9 crystals that contain gallium. Looking for a minimum direct gap of 1.66 eV (within 0.05 eV). One calculation per candidate, WC in SIESTA. Crystal structures: relaxed with PBE first. The values here were calculated on those.

Table of candidates with their known mean atomic mass:

```
candidate   structure  mean atomic mass (u)
Ba2TaGaO6      P4/mmm                  62.1
YAlGaN3          P2_1                  37.9
Al6GaAs6P        Imm2                  50.9
Ba2VGaO6         Pmm2                  49.1
Al3Ga3AsP5       Pmm2                  43.3
GaAlN2            R3m                  31.2
Al2Ga2AsP3         Cm                  45.2
AlGa2N3         P-3m1                  34.7
MgGa2O4        spinel                  32.5
```

We pick using a trend seen before in crystals that contain gallium. Those with a higher mean atomic mass mostly have a smaller minimum direct gap. The trend is not assumed beyond crystals that contain gallium.

First calculation, MgGa2O4: 2.98 eV. The value is too high. With a higher mean atomic mass of 49.1 u, Ba2VGaO6 is next and gives 1.61 eV. This crystal is the one we wanted. Search done after two runs.